Using PBEsol in Quantum ESPRESSO, we look for the pressure at which the mean nearest-neighbour distance of Li2TaNbO6 (R3) equals 1.913 Å to within 0.001 Å. We can run the calculation at 0, 1.5, 3, 4.5 and 6 GPa, and at no other setting.

Our starting point is 0 GPa, which gives 1.931 Å. The result so far is too high, and pressure usually brings the atoms closer together. On that basis the search continues with 1.5 GPa, which returns 1.926 Å. A linear estimate from the last two runs puts the target near 5.4 GPa. We run at 6 GPa, the closest setting available, and get 1.913 Å. This is within the tolerance, so the search ends here.